**Which of the crystals with the Heusler structure has the wanted volume per atom**

Question: which of 8 crystals with the Heusler structure has a volume per atom of 12.325 Å³, within 0.200 Å³? We calculate the volume per atom one candidate at a time, using rev-vdW-DF2 in CP2K 2026.2.

For all candidates, the mean atomic mass is known in advance:

```
candidate  mean atomic mass (u)
LiPt2Ge                  117.43
CuAu2Sn                  144.05
ScInPd2                   93.15
CuHg2Sn                  145.86
ScGaPd2                   81.88
ScAlPd2                   71.19
Zr2ZnPd                   88.56
Ni2SiGe                   54.53
```

In earlier results for crystals with the Heusler structure, candidates whose mean atomic mass is higher mostly have a volume per atom that is larger. We rely on this when choosing.

Candidate 1 is LiPt2Ge. It gives 14.140 Å³. Too high. We move to a lower mean atomic mass and try ScInPd2 (93.15 u). The result is 17.595 Å³. The result for ScInPd2 does not follow the trend. The mean atomic mass is not the only thing that counts. Since the value is too high, we look for a lower mean atomic mass. Ni2SiGe has 54.53 u. It gives 12.449 Å³. This crystal matches the target within the tolerance. The search is done.